Picking one of the crystals that contain silicon by its formation energy

Which of 13 crystals that contain silicon has a formation energy of 0.7550 eV/atom, within 0.1000 eV/atom? To find out, I calculated the formation energy for one candidate at a time. I used PBEsol in Quantum ESPRESSO. We begin with known values. The following table gives the volume per atom of each candidate from earlier calculations.

| candidate | volume per atom (Å³) |
|---|---|
| Ti3Co3SiGe2 (P-6) | 13.0 |
| Si2GePb2C3 (Fmm2) | 16.5 |
| Zr2SiGeO8 (Imm2) | 10.7 |
| Si6O (P-31c) | 13.0 |
| Si3Ge (P2/m) | 20.6 |
| SiSe2 (C2) | 30.6 |
| Si5Ge (Imm2) | 20.4 |
| Ir4SiGe (P-6m2) | 13.9 |
| HfSi2C3 (Cmc2_1) | 11.8 |
| Si3C (Fmm2) | 15.2 |
| SiAs2 (Pa-3) | 18.3 |
| VPtSiGe (Pm) | 14.8 |
| ZnCdSi2O6 (R3) | 9.8 |

The choice of candidate follows earlier results. For crystals that contain silicon, the volume per atom and the formation energy mostly rise together.

1. First, HfSi2C3 is calculated. The result is −0.1985 eV/atom.
2. This is too low. The next choice is Si2GePb2C3, which has a larger volume per atom of 16.5 Å³. Its result is 0.7514 eV/atom.

The target of 0.7550 eV/atom is met within the tolerance. The search over crystals took two runs.